Aim of this experiment: find, among 8 crystals of space group I4/mmm that contain fluorine, one with an effective hole mass of 1.232 mₑ (tolerance 0.050 mₑ). Method: r2SCAN in VASP, one candidate after the other. The following table gives, for each candidate, the band gap as found in earlier calculations.

| candidate | band gap (eV) |
|---|---|
| ScAlTl2F8 | 4.810 |
| ScAg3Cl4F2 | 3.030 |
| Rb2HgF4 | 2.351 |
| Cs2SiCl2F4 | 6.208 |
| Cd4CF4 | 1.673 |
| Na3ScI4F2 | 3.012 |
| Na3ScBr4F2 | 3.984 |
| Bi2Cl5F | 1.664 |

To guide the choice, we rely on a trend seen in earlier results for crystals of space group I4/mmm that contain fluorine: where the band gap is larger, the effective hole mass is mostly larger as well.

Run 1: ScAg3Cl4F2, which gives 2.149 mₑ. Since we are above the target, we move to a smaller band gap. Bi2Cl5F, at 1.664 eV, gives 0.137 mₑ. A straight line through the last two results puts the target at a band gap of about 2.407 eV. Of the remaining candidates, Rb2HgF4 (2.351 eV) comes nearest. It gives 0.856 mₑ. From a linear estimate through the two most recent results, the target should lie at a band gap of about 2.710 eV. The next candidate is Na3ScI4F2, with 3.012 eV, and it gives 1.911 mₑ. At this point the protocol stops. The rule we followed, together with the results collected so far, places the band gap of the wanted crystal between 2.351 eV and 3.012 eV. No candidate that remains untried has a band gap in that interval. The nearest value we obtained was 0.856 mₑ, for Rb2HgF4.